## The biaxial strain in the (100) plane needed for a given volume per atom of Sc3InN4 (C2/m)

For Sc3InN4 (C2/m), the question is which biaxial strain in the (100) plane gives a volume per atom of 11.502 Å³, with a tolerance of 0.020 Å³. The runs use SevenNet-l3i5+D3(BJ) in SevenNet. Calculations are available only at -0.8, 0, +0.8 and +1.6 %.

At 0 %, the first calculation gives 11.619 Å³. The value found up to this point is too high. Stretching a crystal usually gives it more volume, so the search moves to −0.8 %, where the result is 11.493 Å³. The target is reached within the tolerance, and the search finishes here. Between the runs, a value of exactly 11.502 Å³ would lie at roughly −0.743 %.